Search among crystals of four elements for a target minimum direct gap

We require a crystal, from 13 crystals of four elements, whose minimum direct gap is 5.7 eV (tolerance 0.2 eV). Each candidate is calculated in turn with the unnamed plane-wave code at the HSE06 level. The geometries used here are those obtained from an earlier relaxation with PBE.

The following table gives the known mean atomic mass for every candidate.

| candidate | mean atomic mass (u) |
|---|---|
| PbSbClO2 (Cmcm) | 79.3 |
| YScAl2O6 (P-3m1) | 28.4 |
| Al6Sb3As2P (P31m) | 59.0 |
| Ba2ZnMoO6 (Fm-3m) | 53.2 |
| ScTaPb2O6 (Amm2) | 73.6 |
| Sr4VAlO8 (C2/m) | 39.7 |
| Ba2SnPbO6 (Fm-3m) | 69.7 |
| Cs2NaPb3I9 (P-3m1) | 136.8 |
| Na3LiFe4O8 (P1) | 26.7 |
| ScGaCu2O4 (P-3m1) | 38.2 |
| ZrSiGe2O8 (Pmmm) | 32.7 |
| LaYAl2O6 (R32) | 37.8 |
| Mg2ZnHgO4 (Amm2) | 47.3 |

In crystals of four elements, earlier calculations show the minimum direct gap tending to be smaller when the mean atomic mass is higher. Candidates are chosen with this in mind.

The first candidate is Sr4VAlO8, with a minimum direct gap of 2.5 eV. Next comes YScAl2O6, chosen for its lower mean atomic mass of 28.4 u because the last result was too low, and it yields 5.8 eV. This crystal fits the target, and the search stops here.